The target is a minimum direct gap of 4.47 eV for SrSe (rock salt), with a tolerance of 0.01 eV. The setting to be varied is the strain along [001] under uniaxial stress. All runs use PBE0 in PySCF 2.15.1. Before these calculations, all structures were relaxed with PBEsol. Calculations are available only at the following settings: -2.4, -1.2, 0, +1.2 and +2.4 %.

The first setting is −1.2 %. It gives 4.62 eV.

The value is too high, but one run gives no direction. A further run at −2.4 % is needed. It yields 4.64 eV.

The value moved away from the target. We therefore turn to +1.2 %, on the opposite side. The result is 4.54 eV.

The last two runs define a straight line. It meets the target at roughly +3.7 %. The closest setting available is +2.4 %, with a result of 4.47 eV.

The target of 4.47 eV is thus met. The search required four runs.